**Finding the biaxial strain in the (0001) plane that gives In2Ni3Cu (P-6m2) a target mean nearest-neighbour distance**

We look for the biaxial strain in the (0001) plane at which In2Ni3Cu (P-6m2) has a mean nearest-neighbour distance of 2.500 Å, within 0.001 Å, and run PBEsol calculations in GPAW 26.7.0 to find it. Runs exist only at the following settings: -1, -0.5, 0, +0.5 and +1 %.

We start at +0.5 % and obtain 2.495 Å. The current value is too low, and stretching a crystal usually moves its atoms apart. The search therefore continues with +1 %, where it finds 2.500 Å. The result is close enough to the target, and no further run is needed.